# Tuning the mean nearest-neighbour distance of Bi2Te2Se (R-3m) through the strain along [1-100] under uniaxial stress

To find the strain along [1-100] under uniaxial stress that gives Bi2Te2Se (R-3m) a mean nearest-neighbour distance of 3.054 Å (within 0.001 Å), I ran MACE with MACE-MPA-0+D3(BJ) at several settings. Keep in mind that the settings are limited to -1.5, -0.75, 0, +0.75 and +1.5 %.

First I tried +0.75 %. The result was 3.059 Å. We are too high at this point. It is known that stretching a crystal usually moves its atoms apart. That points to -0.75 %, which gives 3.054 Å. This lies within the tolerance of the target. The search took two runs.